### Adjusting biaxial strain in the (001) plane to obtain a given density for SiGe (zinc blende)

The question is at which biaxial strain in the (001) plane the density of SiGe (zinc blende) reaches 3.98 g/cm³, within 0.01 g/cm³. I answer it with PET-MAD-S 1.6 calculations in UPET. The set of settings I can compute is fixed to -1.6, -0.8, 0, +0.8 and +1.6 %, and no other setting can be checked.

Run 1 is at -0.8 %. It gives 3.94 g/cm³.

The result so far is too low. Since stretching a crystal usually lowers its density, I move to -1.6 %, which gives 3.98 g/cm³.

This is close enough to 3.98 g/cm³, so no further run is needed.